Finding a crystal with a chosen change in volume per atom among point defects in crystals that contain selenium

Out of 10 point defects in crystals that contain selenium, I looked for one with a change in volume per atom of −1.147 %, within 0.100 %. Each candidate was calculated in turn using PET-OMat-S+D3(BJ) in UPET.

Earlier calculations give the distance to the site's neighbours for every candidate, as shown in the following table.

| candidate | crystal structure | defect | mean distance to neighbours (Å) |
|---|---|---|---|
| Se | P3_121 | Bi-doped, −2.25% biaxial strain in the (0001) plane, cell of 27 atoms | 2.78 |
| WMoSeS3 | P3m1 | Cr-doped, cell of 24 atoms | 2.32 |
| SnSeS | P-3m1 | 12.5% Ta | 2.55 |
| ZrSnSeS3 | P3m1 | I-doped, cell of 24 atoms | 2.95 |
| ZrSe2 | CdI2 type | V-doped, cell of 27 atoms | 2.56 |
| W3MoTe2Se6 | Pmm2 | P-doped, cell of 24 atoms | 2.44 |
| AlGaIn2Se3S | P3m1 | Ge-doped, cell of 32 atoms | 2.61 |
| ZrHf2Se5S | P3m1 | Sc-doped, cell of 63 atoms | 2.69 |
| Sb2Te2Se | R-3m | Bi-doped, cell of 35 atoms | 3.04 |
| Li3PSeS3 | Cm | Cl-doped, cell of 64 atoms | 2.43 |

In earlier results for point defects in crystals that contain selenium, the distance to the site's neighbours and the change in volume per atom mostly rise together, with a larger distance to the site's neighbours going with a larger change in volume per atom, and this guided the choice.

The calculation for Bi-doped Se, the first candidate, gives 0.933 %.

The value is above the target, so the next candidate has a smaller distance to the site's neighbours. This is Cl-doped Li3PSeS3 (2.43 Å), which gives 0.176 %.

Since the result is too high, I moved to Cr-doped WMoSeS3, whose distance to the site's neighbours is smaller at 2.32 Å, and this gives −1.183 %.

As this falls within the tolerance, this crystal is the one sought, and no further crystals were examined.